Which of 15 crystals of space group R-3 that contain antimony has a volume per atom of 21.39 Å³, within 0.40 Å³? To find out, we calculate the volume per atom for one candidate after another with PBE in VASP. Each candidate's mean atomic mass is known in advance, as shown in the following table.

| candidate | mean atomic mass (u) |
|---|---|
| Ta3Nb3Sb2 | 133 |
| CsSbF6 | 46 |
| Li16Sb2N8O | 18 |
| Na2Sr6BiSbO12 | 50 |
| TaAg2SbO6 | 61 |
| LiSbO3 | 35 |
| NaSbO3 | 39 |
| Ba2LaSbO6 | 63 |
| KSbO3 | 42 |
| Co3PdSb8 | 105 |
| Li2TaSbO6 | 41 |
| Ba2TaSbO6 | 67 |
| Co3NiSb6As6 | 88 |
| Na2TaSbO6 | 44 |
| PdPt3Sb8 | 139 |

Earlier results for crystals of space group R-3 that contain antimony show that those with a higher mean atomic mass mostly have a larger volume per atom, and this guides which candidate to try next.

Starting with Na2Sr6BiSbO12, the volume per atom is 15.44 Å³. Below target. The next choice is Co3PdSb8, with a higher mean atomic mass of 105 u. Its result is 21.19 Å³. This is the crystal we were looking for, so the search ends here, after two runs.